# Mean nearest-neighbour distance of Ba2NbFeO6 (P4/mmm) as a function of shear strain between [100] and [001]

For Ba2NbFeO6 (P4/mmm), the shear strain between [100] and [001] is sought at which the mean nearest-neighbour distance equals 2.1698 Å to within 0.0004 Å. Each run uses SevenNet-l3i5 in SevenNet 0.13.0. The available settings are limited to 0, +1.2, +2.4 and +3.6 %.

The first run, at +2.4 %, gives 2.1729 Å. This is too high, and one run does not show in which direction to go, so a second run is made at +1.2 %. It gives 2.1758 Å. A straight line through the last two runs reaches the target at about +3.7 %. The nearest available setting is +3.6 %, which gives 2.1701 Å. This meets the target of 2.1698 Å within the tolerance, and no further runs are needed.